Among 9 crystals that contain selenium, one with an elastic constant C44 of 22.6 GPa within 1.0 GPa is sought. SevenNet-l3i5 calculations in SevenNet 0.13.0 treat one candidate at a time. The table lists the volume per atom of every candidate, taken from earlier calculations.

```
candidate           volume per atom (Å³)
MnSe (zinc blende)                26.225
Al4SeCN2 (I-42m)                  13.222
Zr2HfGeSe8 (P-42m)                23.957
Mg4Te2SeS (P4/mmm)                23.223
Hg4Te2SeS (P4/mmm)                26.437
Mg4TeSeS2 (P3m1)                  26.634
Zn4Te3Se (P3m1)                   28.184
Li2TaNbSe6 (R-3)                  21.939
NbSeF2 (P4/mmm)                   21.501
```

Within crystals that contain selenium, earlier data link a larger volume per atom with a lower elastic constant C44 in most cases. This guides the choice, and the rule is not applied beyond crystals that contain selenium.

Al4SeCN2 comes first and gives 88.7 GPa.

Above target, so a larger volume per atom is needed. MnSe, at 26.225 Å³, gives 7.3 GPa.

Linear estimate: a volume per atom of about 23.781 Å³. The nearest remaining candidate, Zr2HfGeSe8 (23.957 Å³), gives 10.1 GPa.

The next candidate, NbSeF2, has a smaller volume per atom of 21.501 Å³ and gives 22.3 GPa.

This crystal is the one that was looked for. No further candidates are checked.